Search over the biaxial strain in the (10-10) plane for a target mean nearest-neighbour distance of LaGa3Pd2 (P6/mmm)

To locate the biaxial strain in the (10-10) plane giving a mean nearest-neighbour distance of 2.746 Å (within 0.002 Å) for LaGa3Pd2 (P6/mmm), a series of PBE calculations was run in CP2K. The grid of settings comprised -1.2, 0, +1.2 and +2.4 % only.

A first calculation was made at 0 % and gave 2.768 Å. The run so far had given a value that was too high. The next setting, -1.2 %, was taken on the side indicated because stretching a crystal usually moves its atoms apart. It yielded 2.745 Å. This lay close enough to the target of 2.746 Å, and the search stopped after two runs.